Selection of crystals of space group Cm by transverse speed of sound

This memo describes a search among 13 crystals of space group Cm for one with a transverse speed of sound of 4.2 km/s, within 0.1 km/s. Candidates are calculated one by one with PET-OMAD-S+D3(BJ) in UPET 0.3.1.

The following table summarises the mean nearest-neighbour distance of the candidates, taken from earlier calculations.

```
candidate     mean nearest-neighbour distance (Å)
YSc5GaN7                                     2.18
YSc2Al2N5                                    2.09
Ga2In2SbAsP2                                 2.45
AlGaInSb3                                    2.65
AlGaInN3                                     1.93
ScGa2In3P6                                   2.41
Al4Ga2AsP5                                   2.35
Al5InP6                                      2.36
Ga5SbAs4                                     2.44
ScAl4InN6                                    1.91
Al6SbAsP4                                    2.37
Al4GaInN6                                    1.90
YSc3InN5                                     2.21
```

Among crystals of space group Cm, a larger mean nearest-neighbour distance has in earlier results mostly gone with a lower transverse speed of sound. The choice of candidates is guided accordingly.

Starting with Al4GaInN6, the calculation yields a transverse speed of sound of 4.5 km/s. The result lies above the target, so ScAl4InN6 is taken next because of its larger mean nearest-neighbour distance of 1.91 Å. It gives 4.4 km/s. With the result too high, a candidate with a larger mean nearest-neighbour distance is selected, namely AlGaInN3 at 1.93 Å. It yields 3.7 km/s. The results to date indicate that the sought crystal would have its mean nearest-neighbour distance in the range 1.91 Å to 1.93 Å. This follows from the rule that directed the search. Of the candidates still untried, none falls within this range. The best result obtained was 4.4 km/s, for ScAl4InN6.